I looked for a crystal among 16 crystals that contain titanium with a Drude plasma energy of 4.4 eV, give or take 0.2 eV. Each candidate was calculated in turn with r2SCAN in the unnamed plane-wave code.

Earlier calculations already give the Fermi velocity for all candidates. Here they are:

| candidate | structure | mean Fermi velocity (×10⁵ m/s) |
|---|---|---|
| Ti2GaC | R-3m | 4.70 |
| TiNbMo2 | Cmmm | 4.00 |
| TiCuRuW | P4mm | 4.10 |
| TiAlCuPt | F-43m | 2.75 |
| TiAlC2 | R-3m | 4.86 |
| TiVC2 | R-3m | 4.27 |
| Ti2AlAg | P3m1 | 2.87 |
| TiTaW2 | Heusler | 5.50 |
| TiAgRuW | P4mm | 3.65 |
| TiWSi | P3m1 | 2.35 |
| Ti2CuMo | P4/mmm | 3.38 |
| TiIn2Ag | P3m1 | 2.87 |
| TiMoGe | P3m1 | 2.83 |
| TiAlWMo | P4mm | 3.11 |
| HfTiCN | R3m | 6.74 |
| TiAlCuRh | F-43m | 3.08 |

I chose the next candidate using a trend from earlier results for crystals that contain titanium: where the Fermi velocity is higher, the Drude plasma energy is mostly higher as well.

For TiAlWMo, the first one I calculated, the Drude plasma energy is 3.1 eV. Below the target, so I went to a higher Fermi velocity. TiCuRuW (4.10 ×10⁵ m/s) gives 3.6 eV. The linear estimate from the last two points gives a Fermi velocity of about 5.68 ×10⁵ m/s. Of the remaining crystals, TiTaW2 comes closest at 5.50 ×10⁵ m/s, with 8.2 eV. From a linear estimate over the last two runs, the Fermi velocity should be about 4.34 ×10⁵ m/s. The closest remaining candidate is TiVC2 at 4.27 ×10⁵ m/s, which gives 4.9 eV. After four runs, the search ends without a match. Going by the results so far and the rule I used to pick candidates, the crystal I am after should have a Fermi velocity between 4.10 ×10⁵ m/s and 4.27 ×10⁵ m/s, but none of the untried candidates falls in that range. The closest I got was TiVC2, at 4.9 eV.